Matching a target maximum zone-centre phonon frequency without LO shift within a set of crystals of space group R-3m

Target: a maximum zone-centre phonon frequency without LO shift of 235 cm⁻¹, within 40 cm⁻¹, among 12 crystals of space group R-3m. Candidates are calculated one at a time with rev-vdW-DF2 in CP2K 2026.2. Earlier calculations give the following values of mean nearest-neighbour distance for the candidates.

```
candidate  mean nearest-neighbour distance (Å)
CsSr4                                   4.2755
LuAgO2                                  2.1248
NbSe2                                   2.6209
Bi2Te3                                  3.1576
ScGaN2                                  2.1840
RbLuO2                                  2.3362
Ge2SeS                                  2.7755
SrP2C                                   2.0154
Bi2Se3                                  2.9495
SrAs2C                                  2.1328
Ga2Te2Se                                2.7731
Pb2SeS                                  3.0574
```

Earlier results for crystals of space group R-3m show that those with a larger mean nearest-neighbour distance mostly have a lower maximum zone-centre phonon frequency without LO shift. This guides the choice of candidates. The first candidate is Bi2Te3, with a maximum zone-centre phonon frequency without LO shift of 138 cm⁻¹. That is too low. Next comes a crystal with a smaller mean nearest-neighbour distance: Bi2Se3, at 2.9495 Å. It gives 175 cm⁻¹. By a linear estimate from the last two results, the target lies at about 2.6120 Å in mean nearest-neighbour distance. Next is NbSe2 (2.6209 Å): 302 cm⁻¹. A straight line through the last two results puts the target at a mean nearest-neighbour distance of about 2.7943 Å. Nearest among those left: Ge2SeS (2.7755 Å), giving 191 cm⁻¹. The last two results, joined by a straight line, place the target near a mean nearest-neighbour distance of 2.7142 Å. Ga2Te2Se, with 2.7731 Å, is closest of those left. Result: 194 cm⁻¹. No remaining candidate has a mean nearest-neighbour distance between 2.6209 Å and 2.7731 Å, the range implied by the results so far and by the search rule. The search therefore ends without a match. Closest value: 194 cm⁻¹, for Ga2Te2Se.